At which share of N replaced by P does WN (WC type) attain a density of 14.3 g/cm³, within a tolerance of 0.2 g/cm³? Calculations with PBEsol in VASP 6.6.1 are used to answer this. Calculations are available only at the following settings: 0, 33.3, 66.7 and 100 %.

The search begins at 66.7 %, where the result is 13.4 g/cm³. The result lies below the target. To establish which way the value moves, a further run is made at 100 %. It yields 12.5 g/cm³. Fitting a straight line to the two most recent runs gives an estimate of about 33 %. The nearest setting that can be used is 33.3 %, where the result is 14.4 g/cm³. With 14.4 g/cm³ at 33.3 %, the target is reached, and no further runs are required.

The table below lists each of the runs described above in the sequence in which they were carried out.

\begin{tabular}{lr}
\hline
share replaced (\%) & density (g/cm³) \\
\hline
66.7 & 13.4 \\
100 & 12.5 \\
33.3 & 14.4 \\
\hline
\end{tabular}